The target is a mean nearest-neighbour distance of 2.5733 Å for Ti3Au (Pm-3n), within 0.0020 Å, and the variable to adjust is the biaxial strain in the (001) plane. Each run was a calculation with PBEsol in VASP 6.6.1. Because the available runs cover just -2, -1, 0, +1 and +2 %, the question can only be answered to the resolution of these settings.

The search began with a run at -2 %, giving 2.5536 Å.

It is known that stretching a crystal usually moves its atoms apart. As the result up to this point was too low, this pointed towards -1 %, which gave 2.5729 Å.

As this falls within the tolerance, no further runs were needed.